### Finding the biaxial strain in the (001) plane that gives Si4SnC (Imm2) a chosen mean nearest-neighbour distance

What biaxial strain in the (001) plane brings the mean nearest-neighbour distance of Si4SnC (Imm2) to 2.1973 Å? We accept anything within 0.0020 Å and find it with PET-OMAD-S calculations in UPET 0.3.1. The settings we can run are -3.6, -2.4, -1.2 and 0 %, and those are the only ones available to us.

A first run at -2.4 % gives 2.1849 Å. Here the physics tells us where to go: stretching a crystal usually moves its atoms apart. Our value is too low, so we step to -1.2 % and get 2.1963 Å. This is close enough to 2.1973 Å, and we can stop after two runs.